We want the band gap of AlBN2 (P3m1) to come to 5.47 eV, give or take 0.03 eV, and we look for the biaxial strain in the (10-10) plane that does this. Each run is an HSE06 calculation in VASP 6.6.1. The structures used here had already been relaxed with another method, PBEsol. Our choice is restricted to -2.4, -1.2, 0, +1.2 and +2.4 %, because these are the only settings at which a run can be done.

We begin with -1.2 %, which gives 5.56 eV.

That is too high, and from a single run we cannot tell which way to go. A second run at 0 % gives 5.47 eV. Since this lies within the tolerance, we stop here.